**Finding the pressure that gives Cs2HgBiF6 (Fm-3m) the volume per atom we want**

Which pressure gives Cs2HgBiF6 (Fm-3m) a volume per atom of 20.30 Å³, to within 0.10 Å³? We find out by calculating with PET-MAD-S 1.6 in UPET. The settings we can actually compute are 0, 1, 2, 3 and 4 GPa, and that is the full list.

The first run, at 0 GPa, gives 22.40 Å³. Right now we are too high. Here the physics helps: pressure lowers the volume per atom. That points us to 2 GPa, which gives 21.26 Å³. Fitting a straight line to the last two results, we land at roughly 3.7 GPa. The closest setting is 4 GPa, and there we get 20.28 Å³. That falls inside the tolerance around the target, and we are done after three runs.